Finding the pressure that gives TaNb2N3 (C2/m) a chosen mean nearest-neighbour distance

This search asks which pressure gives TaNb2N3 (C2/m) a mean nearest-neighbour distance of 2.1501 Å, with a tolerance of 0.0007 Å. The answer comes from a series of calculations with PET-OMAD-S in UPET. Only 0, 2.5, 5 and 7.5 GPa are available as settings for the runs, and any answer must be chosen from among them.

The first run is made at 0 GPa and gives a value of 2.1596 Å. Because the current value is too high, we need to push it the other way. Here a basic physical fact helps: pressure usually brings the atoms closer together. Following it, we choose 2.5 GPa and obtain 2.1551 Å. If we draw a straight line through the two most recent results, it meets the target near 5.3 GPa. We therefore run at 5 GPa, the closest available setting, and get 2.1504 Å. That result is close enough to the target, 2.1501 Å, and the search ends after three runs.

It helps to see the runs side by side, so the table that follows collects them in the order we ran them.

| pressure (GPa) | mean nearest-neighbour distance (Å) |
|---|---|
| 0 | 2.1596 |
| 2.5 | 2.1551 |
| 5 | 2.1504 |